The task is to find, among 9 crystals of four elements, a crystal whose band gap is 0.512 eV, to within 0.040 eV. Each candidate is calculated in turn with sX-LDA in VASP 6.6.1. The crystal structures were relaxed beforehand with r2SCAN, a different method from the one used for these values. The mean atomic mass is already known for every candidate and is listed in the table below.

| candidate | structure | mean atomic mass (u) |
|---|---|---|
| B3SbAsP | Imm2 | 43.3 |
| CoNi2W2Si4 | P3m1 | 72.9 |
| SiSnPb2As4 | I-4 | 107.6 |
| Hg3TeSeS | Imm2 | 140.1 |
| SiBPN4 | R3 | 18.0 |
| LiHfAlPd | F-43m | 79.7 |
| NaLi2LaP2 | P-3m1 | 39.6 |
| BaZrPI | R3m | 96.6 |
| Al2CuAgTe4 | P1 | 92.0 |

In earlier results for crystals of four elements, the mean atomic mass and the band gap have mostly moved in opposite directions, so that a higher mean atomic mass usually means a smaller band gap. We follow this pattern when choosing the next candidate.

1. First we calculate SiBPN4 and obtain 5.327 eV.
2. This is above the target. A higher mean atomic mass should help. Hg3TeSeS has a mean atomic mass of 140.1 u, and its result is 0.000 eV.
3. As the value falls short of the target, a crystal with a lower mean atomic mass is chosen next. This is BaZrPI, at 96.6 u, and the result is 0.000 eV.
4. Below the target: a lower mean atomic mass is needed, and LiHfAlPd, at 79.7 u, gives 0.490 eV.

With this result the search ends: this crystal is the one that was looked for.